At what biaxial strain in the (001) plane would the volume per atom of GeSnTeSe (Pmm2) reach 27.584 Å³, within 0.040 Å³? Calculations with PBEsol in GPAW were used to find out. Only a fixed set of settings was available for the simulations: -0.75, 0, +0.75 and +1.5 %.

The first run, at 0 %, gave 27.336 Å³. The value so far was too low. Since stretching a crystal usually gives it more volume, the next run used +1.5 %, which gave 27.849 Å³. A linear estimate from the last two runs put the target near +0.73 %, so the run was made at +0.75 %, the closest setting available. It gave 27.590 Å³. This matched 27.584 Å³ closely enough, and the search was complete.